We look for the biaxial strain in the (010) plane that brings the density of CrPdO2 (C2/m) to 6.683 g/cm³, allowing a deviation of 0.009 g/cm³. The runs are MACE-MPA-0 calculations carried out in MACE. Calculations are available only at -2.25, -1.5, -0.75 and 0 %, so the answer has to be chosen from among these settings.

At 0 %, the first run gives a value of 6.573 g/cm³. The result up to now is too low. It is known that stretching a crystal usually lowers its density, so the setting should be changed in that sense, and we therefore try -1.5 %, obtaining 6.688 g/cm³. The result agrees with 6.683 g/cm³ to within the tolerance, and no further runs are needed. By interpolation between the runs, the exact target of 6.683 g/cm³ corresponds to about -1.435 %.